## Thickness of a film with (110) faces as a control of the density of states near the Fermi level in W (bcc)

This section locates, by PBE calculations in GPAW, the thickness of a film with (110) faces for which the density of states near the Fermi level of W (bcc) equals 0.689 states/eV per atom within 0.010 states/eV per atom. Calculations are available only at 4.5, 6.8, 9 and 11.3 Å.

We begin at 9 Å, which gives 0.727 states/eV per atom. This is above the target, and a single run does not show which way to move, so a second run is made at 4.5 Å. It gives 0.998 states/eV per atom. The change went the wrong way. Reversing to 11.3 Å gives 0.690 states/eV per atom. This result lies within the tolerance, which ends the search after three runs.

The following table summarizes all runs in the order in which they were carried out.

```
thickness (Å)  DOS within 0.2 eV of the Fermi level (states/eV per atom)
9                                                                  0.727
4.5                                                                0.998
11.3                                                               0.690
```